# Screening crystals of space group P-1 by band gap

Task: which of 8 crystals of space group P-1 has a band gap of 1.6 eV, within 0.2 eV? We calculate the band gap with AM05 in SIESTA 5.4.2, one candidate at a time. Structure relaxation was a separate step. It used another method, PBEsol. Below is the mean atomic mass of each candidate. These values are already known.

| candidate | mean atomic mass (u) |
|---|---|
| TaVSe5 | 89.54 |
| RbKAs2F12 | 31.40 |
| TaVS5 | 56.03 |
| KTlAs2F12 | 38.83 |
| Li2TiZnH8 | 11.27 |
| HfTa2Nb2C5 | 78.63 |
| CsKAs2F12 | 34.36 |
| FeCuPt2F12 | 46.10 |

We use a trend from earlier results. In crystals of space group P-1, a higher mean atomic mass usually comes with a smaller band gap. For FeCuPt2F12, the first candidate, the band gap is 0.0 eV. The result is too low, so we go to a lower mean atomic mass. The next candidate is RbKAs2F12 (mean atomic mass 31.40 u). We get 5.1 eV. A linear estimate from the last two results gives a mean atomic mass of about 41.49 u. Among the crystals left, KTlAs2F12 is nearest, at 38.83 u. It gives 4.7 eV. The search ends here without a match. From the results so far and the search rule, the wanted crystal should have a mean atomic mass between 38.83 u and 46.10 u. No untried candidate lies in that range. The closest result was for FeCuPt2F12, with 0.0 eV.